We sought, among 11 crystals of space group Fmm2, a crystal with a band gap of 6.52 eV, within 0.09 eV. The band gap was calculated for one candidate at a time with HSE06@PBE in GPAW. The crystal structures had previously been relaxed with PBE. The mean atomic mass of each candidate is already known and is listed below.

| candidate | mean atomic mass (u) |
|---|---|
| Al2In2Sb3As | 90 |
| ZrSi3O8 | 25 |
| MgZnCd2Se2S2 | 67 |
| Cs2HgPdI5Cl | 124 |
| AlGaIn2P4 | 56 |
| Cd3Br3ClF2 | 72 |
| Rb2Au2I3Cl3 | 105 |
| AlGaIn2As4 | 78 |
| Al8Bi2Sb3As3 | 76 |
| In2CdTe2Se2 | 108 |
| AlGaIn2N4 | 48 |

Previous results for crystals of space group Fmm2 show a general tendency for the band gap to be smaller when the mean atomic mass is higher, and candidates were chosen with this in mind. The calculation for AlGaIn2N4, the first candidate, gives 1.72 eV. Since the result is too low, a candidate with a lower mean atomic mass was selected, namely ZrSi3O8 (25 u), which gives 6.51 eV. This crystal meets the requirement, and no further candidates were examined.